# Dependence of the density of BaMoO3 (cubic perovskite) on biaxial strain in the (110) plane, with a search for a set value

For BaMoO3 (cubic perovskite), the biaxial strain in the (110) plane is sought at which the density comes to 7.31 g/cm³, with a tolerance of 0.02 g/cm³. Each run uses vdW-DF-C09 as implemented in SIESTA 5.4.2. The available runs are restricted to the settings -2, -1, 0, +1 and +2 %.

The initial run is made at 0 % and gives 7.15 g/cm³.

As the current value is too low and stretching a crystal usually lowers its density, the search moves to -2 %. The result there is 7.32 g/cm³.

This meets the target within the tolerance, and the search is concluded.

The setting for exactly 7.31 g/cm³, interpolated between the runs, is about -1.88 %.